Selecting among crystals that contain antimony by band gap

This section records a search among 11 crystals that contain antimony for one with a band gap of 1.16 eV, with a tolerance of 0.05 eV. Candidates are calculated one after another with rSCAN using VASP. Each structure had first been relaxed with r2SCAN. The mean atomic mass of each candidate is already known and is listed below.

```
candidate	structure	mean atomic mass (u)
Al2Ga4Sb3N3	Cm	61.68
GaIn3Sb3As	Amm2	106.80
Zn2Ge2Sb3P	C2	84.03
Rb2NaSbCl6	Fm-3m	52.84
Zn2Ge2SbP3	C2	61.34
Pt7Sb	Fm-3m	185.92
PdSbSe	P2_13	102.38
MnSb	NiAs type	88.35
Al4SbAs3	Amm2	56.81
Ca8BiSb3O2	Amm2	66.21
KSb2	C2/m	94.21
```

In earlier results for crystals that contain antimony, a smaller band gap was mostly found where the mean atomic mass was higher. This relation, limited to crystals that contain antimony, is used to select candidates.

The first calculation, for MnSb, yields 0.00 eV. Too low, so the search moves to a lower mean atomic mass. Rb2NaSbCl6, at 52.84 u, yields 3.40 eV. A linear estimate based on the last two results puts the required mean atomic mass at about 76.23 u. The nearest candidate left is Zn2Ge2Sb3P, with 84.03 u, and the calculation gives 0.41 eV. A straight line through the last two results puts the target at a mean atomic mass of about 76.21 u. Of the candidates left, Ca8BiSb3O2 comes closest (66.21 u), and it gives 1.20 eV. Being within the tolerance, this crystal satisfies the search, and no further candidates are examined.